The search covers 11 films with (11-20) faces, looking for an electron affinity of 3.29 eV within 0.07 eV. I calculated the electron affinity for one candidate at a time, with r2SCAN in VASP. For the crystal structures, a relaxation with another method, PBEsol, was done first. The table below lists the band gap for each candidate, as known from earlier calculations.

| candidate | crystal structure | film | band gap (eV) |
|---|---|---|---|
| GeSb2Se4(11-20) | R-3m | 3.8 Å | 1.48 |
| InBSbP(11-20) | P3m1 | 7.8 Å | 0.98 |
| Ga2AsP(11-20) | R3m | 7.8 Å | 1.35 |
| SrCa4S5(11-20) | R-3m | 6.1 Å | 1.87 |
| Pb2TeS(11-20) | R-3m | 8.7 Å | 1.37 |
| CaCuP(11-20) | P6_3/mmc | 4.0 Å | 1.12 |
| La2MgHfO6(11-20) | – | 11 Å, O at the surface | 4.32 |
| GaIn4As5(11-20) | R3m | 4.2 Å | 1.82 |
| BN(11-20) | wurtzite | 7.6 Å | 4.55 |
| CaZn2SbAs(11-20) | P3m1 | 6.4 Å | 0.84 |
| SiGe2Sn(11-20) | R3m | 6.2 Å, H-capped | 1.60 |

The choice is guided by earlier results for films with (11-20) faces: in those, a larger band gap mostly came with a smaller electron affinity. Starting with GeSb2Se4(11-20), the calculated electron affinity is 3.95 eV. That is too high, so the next candidate should have a larger band gap: SrCa4S5(11-20), with a band gap of 1.87 eV. It gives 2.25 eV. From a linear estimate based on the last two results, a band gap of about 1.63 eV is needed. Among the remaining crystals SiGe2Sn(11-20), at 1.60 eV, is nearest to that. It gives 3.24 eV. This crystal is the answer, since its result is within the tolerance of the target.